We run VASP with PBEsol+SOC at several values of the shear strain between [001] and [110] until the mean nearest-neighbour distance of AlAs (zinc blende) lies within 0.0010 Å of 2.4409 Å. The setup permits runs at 0, +1.5, +3 and +4.5 %. No intermediate or further settings enter the calculation.

We start at 0 % and obtain 2.4602 Å. The first run uses the outermost setting and returns a value that is too high, so every remaining candidate lies on one side of it. The next run uses +3 % and gives 2.4471 Å. Drawing a straight line through the last two results, we expect the target at about +4.4 %. The run at +4.5 %, the nearest setting, yields 2.4409 Å. We accept +4.5 %, which gives 2.4409 Å and thus meets the target after three runs.